# Searching crystals of three elements for a target mean nearest-neighbour distance

Which of 13 crystals of three elements has a mean nearest-neighbour distance of 2.1162 Å, within 0.0300 Å? We calculate mean nearest-neighbour distance for one candidate at a time, at the LDA level with VASP 6.6.1. Known values of mean atomic mass for all candidates are given in the following table.

| candidate | mean atomic mass (u) |
|---|---|
| Ta4TeSe7 (P3m1) | 117.02 |
| Al3P3N8 (P-6) | 20.42 |
| TiPtSi2 (Pmma) | 74.78 |
| Sc5GaN6 (P-3m1) | 31.55 |
| Ti3VC4 (I4/mmm) | 30.32 |
| Al3GaO6 (R3) | 24.67 |
| Hf3SnO8 (P-4m2) | 65.18 |
| LiPt2Ge (Heusler) | 117.43 |
| TiAl2Ag (P4/mmm) | 52.43 |
| NbMoB4 (Pmmm) | 38.68 |
| GeSb2S4 (I-4m2) | 63.48 |
| NiPtMo2 (Pmm2) | 111.42 |
| ZnSnS2 (P4/mmm) | 62.05 |

Among crystals of three elements, a higher mean atomic mass has mostly gone with a larger mean nearest-neighbour distance in earlier results. The choice of candidates follows this trend.

Starting with LiPt2Ge yields 2.5880 Å. Next is TiPtSi2, whose mean atomic mass of 74.78 u is lower. Its result is 2.5573 Å. A lower mean atomic mass is needed, and Sc5GaN6 (31.55 u) is calculated next, returning 2.1925 Å. The linear estimate for mean atomic mass is about 22.51 u. Of the remaining candidates, Al3P3N8 (20.42 u) is nearest and returns 1.6541 Å. Following a straight line through the last two results points to a mean atomic mass of roughly 29.97 u. The nearest candidate, Ti3VC4 with 30.32 u, gives 2.1033 Å. Since this agrees with the target of 2.1162 Å, the search ends with this crystal.